I ask at which biaxial strain in the (001) plane the strain normal to the plane of TiGa (P4/mmm) reaches 2.5 %, within 0.2 %, and answer this with PBEsol calculations in GPAW. Calculations were feasible at -2.4, -1.2, +1.2 and +2.4 % and at no other setting.

My first run, at -1.2 %, gives 1.2 %.
At this point my result was too low. It is known that a crystal that is stretched in a plane usually gets thinner across it, so the next setting I chose was -2.4 %, and it yielded 2.4 %.
I reach the target at -2.4 % with 2.4 %, after two runs in total.